To identify, among 12 sheets that contain zirconium, a crystal with an ionisation energy of 5.713 eV to within 0.040 eV, PBE calculations in GPAW 26.7.0 are carried out for one candidate after another.

The table below lists the mean nearest-neighbour distance of each candidate, taken from calculations carried out previously.

```
candidate	mean nearest-neighbour distance (Å)
Zr3Se4S2	2.62
Zr2PtSnSe8	2.61
ZrHf3Te4Se4	2.75
ZrHf2Se3S3	2.60
ZrSnS4	2.57
Zr2SeS3	2.59
ZrTiSnS6	2.49
Zr3Se5S	2.64
Zr3SeS5	2.58
Zr2SnS6	2.58
ZrHf2S6	2.56
Zr4SeS7	2.58
```

Earlier results for sheets that contain zirconium show that those with a larger mean nearest-neighbour distance mostly have a lower ionisation energy, and this guides the choice of candidate.

For Zr2SeS3, the first crystal calculated, the ionisation energy is 6.101 eV.

Being too high, the result points towards a larger mean nearest-neighbour distance. The choice falls on Zr3Se5S (2.64 Å), which gives 5.718 eV.

This is the crystal that was looked for, and no further candidates need be examined.